I look for a Fermi velocity of 8.274 ×10⁵ m/s, within 0.100 ×10⁵ m/s, among 8 crystals of two elements. The calculations are done with PW91 in FLEUR, one crystal at a time. The crystal structures had been relaxed beforehand with a different method, PBE+D3(BJ). What I have to start with is the mean atomic mass of each candidate, listed below.

| candidate | structure | mean atomic mass (u) |
|---|---|---|
| PtSe2 | CdI2 type | 117.67 |
| TiS2 | CdI2 type | 37.33 |
| HfTe2 | CdI2 type | 144.56 |
| TiTe2 | CdI2 type | 101.02 |
| ZrTe2 | CdI2 type | 115.47 |
| InTe | NiAs type | 121.21 |
| PtTe | R-3m | 161.34 |
| PtTe2 | CdI2 type | 150.09 |

For crystals of two elements, I know from earlier results that the Fermi velocity mostly rises with the mean atomic mass. Where I need a higher Fermi velocity, I pick a candidate whose mean atomic mass is higher.

My first choice is HfTe2, with a result of 5.089 ×10⁵ m/s.

The result is too low. The next candidate should have a higher mean atomic mass, so I take PtTe, with 161.34 u, and obtain 8.263 ×10⁵ m/s.

This is close enough to the target of 8.274 ×10⁵ m/s, so I stop here with this crystal after two runs.